Finding the biaxial strain in the (100) plane that gives AlB3N4 (P-4m2) a target volume per atom

At which biaxial strain in the (100) plane does AlB3N4 (P-4m2) attain a volume per atom of 6.95 Å³, within 0.02 Å³? GFN1-xTB calculations in tblite address this. Within this study, simulations are restricted to -2.25, -1.5, -0.75 and 0 %.

The first run, at 0 %, gives 7.18 Å³. Because stretching a crystal usually gives it more volume, a result that is too high points to −1.5 % as the next setting. This run gives 7.01 Å³. Linear estimation from the last two points suggests about −2.03 %, so −2.25 % is run next, yielding 6.92 Å³. Although the target of 6.95 Å³ falls between the results for −2.25 % and −1.5 %, neither neighbouring setting is within the tolerance. The nearest result, 6.92 Å³, comes from −2.25 %. Interpolating linearly gives an estimate of about −2.00 %.